Using PBEsol in GPAW 26.7.0, we vary the biaxial strain in the (001) plane for PdPtSi2 (Pmc2_1) until its volume per atom comes to 15.048 Å³, within 0.040 Å³. The set of possible settings is limited to 0, +1, +2 and +3 %.

Starting at +3 %, we get 15.298 Å³. The current result is too high. We know that stretching a crystal usually gives it more volume, so we move to +1 %, and the value there is 14.943 Å³.

A straight line through the last two runs reaches the target at about +1.6 %. The nearest available setting is +2 %, which gives 15.119 Å³. The target of 15.048 Å³ lies between the results for +1 % and +2 %, which are neighbours among the available settings. Neither is within the tolerance, so the search ends without a match. +2 % comes closest, at 15.119 Å³, and linear interpolation puts the target near +1.6 %.

Here is the full list of runs, kept in the order in which they were made.

```
strain (%)	volume per atom (Å³)
3	15.298
1	14.943
2	15.119
```